Ga2PN (Cm): density against strain along [100] under uniaxial stress

For Ga2PN (Cm), the density depends on the strain along [100] under uniaxial stress. This search finds the strain along [100] under uniaxial stress that gives a density of 4.783 g/cm³, within 0.004 g/cm³. The calculations are done with PET-OMat-S in UPET. Runs are possible only at the following settings: -1, 0, +1 and +2 %.

Run one uses 0 %. It yields 4.813 g/cm³. The current value is too high. It is known that stretching a crystal usually lowers its density. The search therefore moves to +1 %, which gives 4.785 g/cm³. This value lies within the tolerance. The search is complete after two runs.